A target mean nearest-neighbour distance among crystals of three elements

Calculations with PBEsol in GPAW are used, one candidate at a time, to find which of 9 crystals of three elements has a mean nearest-neighbour distance of 2.2693 Å to within 0.0400 Å. Already known for all candidates, the mean atomic mass is collected in the table below.

| candidate | structure | mean atomic mass (u) |
|---|---|---|
| Cu2SnO4 | I-42m | 44.26 |
| RbNaO | P4/nmm | 41.49 |
| LiFeAs | P4/nmm | 45.90 |
| BeSiN2 | Pca2_1 | 16.28 |
| Si6Ge5Sn5 | Cm | 70.33 |
| Al2BN3 | P3m1 | 17.80 |
| CuPbS2 | P4/mmm | 83.72 |
| ZnPbS2 | R-3m | 84.17 |
| KGeI3 | cubic perovskite | 98.49 |

The choice of the next candidate draws on earlier results for crystals of three elements: there, a higher mean atomic mass mostly accompanies a larger mean nearest-neighbour distance.

The first candidate is BeSiN2, with a mean nearest-neighbour distance of 1.7135 Å. The result is too low, so the next candidate should have a higher mean atomic mass: LiFeAs, at 45.90 u, which gives 2.4407 Å. Drawing a straight line through the last two results places the target near a mean atomic mass of 38.92 u. The closest remaining candidate is RbNaO, with 41.49 u, which yields 2.3418 Å. Since the value is too high, a crystal with a lower mean atomic mass is chosen next. This is Al2BN3, with 17.80 u, and it gives 1.7215 Å. Taken together, the four runs narrow the expected mean atomic mass of the wanted crystal to the range between 17.80 u and 41.49 u, with 2.2693 Å as the aim. None of the candidates not yet tried lies in that range, so the search stops here. The closest value obtained was 2.3418 Å, for RbNaO.